### Volume per atom of Pt4Si3Ge (Cmc2_1) as a function of biaxial strain in the (001) plane

The task: find the biaxial strain in the (001) plane at which the volume per atom of Pt4Si3Ge (Cmc2_1) comes to 15.20 Å³, within 0.01 Å³. The runs use PBEsol in GPAW. Only a limited set of settings is available. It consists of -1, -0.5, 0, +0.5 and +1 %.

Run one is at 0 %. It yields 15.27 Å³.

We know that stretching a crystal usually gives it more volume. The current value is too high. This points to −0.5 % as the next setting. The result is 15.20 Å³.

This is close enough to 15.20 Å³. The answer is −0.5 %, with 15.20 Å³, after two runs.